The question here is which biaxial strain in the (0001) plane gives Ti (hcp) a c-axis product of resistivity and mean free path of 9.517 ×10⁻¹⁶ Ω m², within 0.030 ×10⁻¹⁶ Ω m². I calculated it with PBEsol in VASP. The only settings available for runs are -3.6, -2.4, -1.2 and 0 %.

Starting at 0 %, I get 9.805 ×10⁻¹⁶ Ω m².

Since the starting setting was already an extreme one and the result was too high, I could only move in one direction. The next run, with -1.2 %, gives 9.537 ×10⁻¹⁶ Ω m². This lies within the tolerance, which ends the search after two runs.